We search among 13 crystals of space group R3m that contain oxygen for one with a Young's modulus of 52.60 GPa. A difference of 7.00 GPa is allowed. Each candidate is calculated in turn with SevenNet-0 in SevenNet 0.13.0. The formation energy of every candidate is known from earlier calculations. Here they are.

```
candidate    formation energy (eV/atom)
Mg2Zn3Cd2O7                     -1.6437
Ga6BiPO14                       -1.6677
LuAlO3                          -3.3338
LuYO2F2                         -3.8872
CsRbCl2O6                       -0.7910
GeSnCO                           0.0112
ZrHf2NbO8                       -3.1570
HfTiCO                          -1.7956
AlInO3                          -2.2973
Zn3Cu2O5                        -1.0364
Ga2Cd3O6                        -1.3064
Zn3AlGaO6                       -1.8447
Al2Cd3O6                        -1.7416
```

Among crystals of space group R3m that contain oxygen, a higher formation energy mostly goes with a lower Young's modulus. Earlier results show this. It guides our choice.

1. The first candidate is LuYO2F2. Its Young's modulus comes out as 163.51 GPa.
2. Too high. We need a higher formation energy, so we take AlInO3 (-2.2973 eV/atom). It gives 201.62 GPa.
3. The rule of thumb did not work for AlInO3. Its result lies further from the target. The formation energy is only part of the story. We go on. To bring the value down, a candidate with a higher formation energy is taken: GeSnCO, at 0.0112 eV/atom. The result is 55.09 GPa.

This crystal meets the target of 52.60 GPa. The search ends after three runs.